Using PET-OMat-S in UPET, candidates from 11 crystals of space group Pm are calculated in turn to find a minimum optical phonon frequency of 86 cm⁻¹, within 3 cm⁻¹.

Each candidate and its bulk modulus, computed earlier:

| candidate | bulk modulus (GPa) |
|---|---|
| Zn5HgS6 | 65.06 |
| Ti3PtSi4 | 139.23 |
| Zr2HfNbSi4 | 152.31 |
| ZrNi2PdSi4 | 137.34 |
| Ni2Pd2SiGe3 | 128.19 |
| HfTiN | 191.90 |
| Ni2IrSi2Ge | 172.82 |
| Al4TeSeS2 | 33.02 |
| TiTa2Nb3C6 | 291.58 |
| ZrPt7Si5Ge3 | 142.07 |
| Al2Ga4Sb3P3 | 56.81 |

For crystals of space group Pm, earlier calculations found a higher minimum optical phonon frequency mostly where the bulk modulus is higher. The next candidate is picked on that basis. First candidate: Zr2HfNbSi4, with a minimum optical phonon frequency of 127 cm⁻¹. Since the value is too high, Al2Ga4Sb3P3 is tried next for its lower bulk modulus of 56.81 GPa. It gives 40 cm⁻¹. A linear estimate from the last two results points to a bulk modulus near 107.30 GPa. The closest remaining candidate is Ni2Pd2SiGe3, at 128.19 GPa, which gives 86 cm⁻¹. That meets the target of 86 cm⁻¹: Ni2Pd2SiGe3 gives 86 cm⁻¹.